We set out to find which pressure gives Cd (hcp) a volume per atom of 20.11 Å³, within 0.20 Å³, by calculating with r2SCAN in the unnamed plane-wave code. Any answer has to come from a short list, since runs are available at -1, 0, 0.3, 0.7, 1.5, 3, 5, 7.5 and 10 GPa and nowhere in between.

Starting at 0 GPa, we obtain 22.03 Å³. At this point the value is too high. It is well established that pressure lowers the volume per atom, so 0.3 GPa is the sensible next step. It gives 21.89 Å³.

The linear estimate from the two latest runs is about 4.11 GPa. Running at 5 GPa, the nearest possible setting, gives 20.12 Å³. That is within the tolerance, so the search stops here.